**Matching a wanted band gap within a set of crystals that contain gallium**

Using the unnamed code with PBEsol0, we calculate the band gap of 14 crystals that contain gallium one at a time, until one reaches 4.01 eV within 0.20 eV. Before these calculations, the structures were relaxed with a different method, PBEsol. Below, the candidates are listed with their mean atomic mass, which we know beforehand.

| candidate | structure | mean atomic mass (u) |
|---|---|---|
| Sc2Ga2SiO8 | C2/m | 29.65 |
| Sc2AlGaSiO8 | Cm | 26.36 |
| GaAlN2 | P4/mmm | 31.18 |
| GaInN2 | P3m1 | 53.14 |
| GaCuS2 | I-42d | 49.35 |
| Sc4AlGaN6 | C2/m | 30.05 |
| ScAlGa4In2Se12 | P1 | 76.41 |
| GaBP2 | Pmc2_1 | 35.62 |
| AlGa5N6 | R3 | 38.30 |
| AlGa3In2N6 | P31m | 45.82 |
| Sc3Ga2InN6 | P3m1 | 39.43 |
| Ga2AsP | P3m1 | 61.34 |
| Ga5InN6 | R3 | 45.62 |
| ScGa5N6 | R3 | 39.80 |

The choice is guided by what earlier results show for crystals that contain gallium. Within this group, a higher mean atomic mass mostly comes with a smaller band gap.

The first candidate is AlGa5N6, and its band gap comes out as 4.23 eV.

That lies above the target, so we look for a higher mean atomic mass. The choice is ScGa5N6, whose mean atomic mass is 39.80 u, and the result is 4.11 eV.

This crystal is the one we were looking for, so the search ends here.